Using VASP with PBEsol, I went through 10 crystals of space group Cm that contain phosphorus one at a time to find one with a maximum zone-centre phonon frequency without LO shift of 367.72 cm⁻¹, within 20.00 cm⁻¹.

The table lists the volume per atom of each candidate, known from previous calculations.

```
candidate   volume per atom (Å³)
Ga4SbAs2P                 23.392
Al4SbAs2P                 23.739
In4SbAs2P                 29.019
AlB3As2P2                 14.574
AlGaIn2P4                 22.745
In6Sb2AsP3                28.792
GaB4P5                    12.976
Ga4Sb2AsP                 24.708
AlGa2As2P                 21.872
GaIn2As2P                 25.310
```

Earlier results for crystals of space group Cm that contain phosphorus show that those with a larger volume per atom mostly have a lower maximum zone-centre phonon frequency without LO shift. That guides which candidate to try.

1. I started with In6Sb2AsP3, which gives a maximum zone-centre phonon frequency without LO shift of 299.13 cm⁻¹.
2. The result is below the target, so the next candidate should have a smaller volume per atom. GaIn2As2P has 25.310 Å³ and comes out at 339.54 cm⁻¹.
3. A straight line through the last two results puts the target at a volume per atom of about 22.882 Å³. Among the remaining candidates, AlGaIn2P4 comes nearest, at 22.745 Å³. It gives 425.11 cm⁻¹.
4. The last two results, joined by a straight line, point to a volume per atom of about 24.465 Å³. Among the candidates left, Ga4Sb2AsP is nearest, with 24.708 Å³, and gives 341.17 cm⁻¹.
5. A linear estimate from the two most recent results suggests a volume per atom of approximately 24.087 Å³. The nearest remaining candidate is Al4SbAs2P, with 23.739 Å³, which yields 407.00 cm⁻¹.

Nothing found after five runs. The goal was 367.72 cm⁻¹, and the results point to a volume per atom somewhere between 23.739 Å³ and 24.708 Å³. No candidate left to try sits in that range. The nearest value came from Ga4Sb2AsP, with 341.17 cm⁻¹.